### Tuning the band gap of Al2SbAs (R3m) by means of the thickness of a film with (11-20) faces

The aim here is to find the thickness of a film with (11-20) faces at which Al2SbAs (R3m) has a band gap of 1.073 eV, within 0.001 eV, using HSE06 calculations in VASP 6.6.1. The crystal structures were relaxed beforehand with LDA. No intermediate settings are available, as runs are limited to 6.2, 10.4, 14.6 and 18.7 Å.

At 14.6 Å, the initial run yields 1.075 eV.

This is too high, and one run does not show which way to go, so a second run is made at 6.2 Å. It gives 0.600 eV.

The target lies between the results at 6.2 Å and 14.6 Å, so the next run is at 10.4 Å, between the two. It gives 1.073 eV.

This meets the target of 1.073 eV within the tolerance, which concludes the search.

A complete list of the runs, in chronological order, is given below.

```
thickness (Å),band gap (eV)
14.6,1.075
6.2,0.600
10.4,1.073
```